# Crystals of four elements with a given formation energy

Which of 12 crystals of four elements has a formation energy of -1.519 eV/atom, within 0.070 eV/atom? The formation energy is calculated for one candidate at a time with r2SCAN in VASP 6.6.1.

The mean nearest-neighbour distance of each candidate, known from earlier calculations, is listed below.

```
candidate   structure  mean nearest-neighbour distance (Å)
GaIn3As3P        Pmm2                               2.5115
TaNb3P3N           Pm                               2.4142
TiNbMo2Si8         Pm                               2.5345
GaAgHg2Te4      I-42m                               2.7146
TaNbCN           R-3m                               2.1941
AlAgTeS            C2                               2.4536
Sc3AlInN5        Cmcm                               2.1510
ScAlCd4O7    P6_3/mmc                               2.0806
AlGa4InP6        P3m1                               2.3785
CsPbIBr2         Amm2                               3.2487
Hf3Mo3C2N4       P3m1                               2.2144
HfVMo2O8         C222                               1.9767
```

The choice is guided by earlier results for crystals of four elements, in which the formation energy is mostly higher where the mean nearest-neighbour distance is larger.

The first calculation, of GaAgHg2Te4, yields -0.266 eV/atom.

To lower the result, Sc3AlInN5, with a smaller mean nearest-neighbour distance of 2.1510 Å, is calculated next: -1.504 eV/atom.

This crystal meets the criterion, and the search concludes after two runs.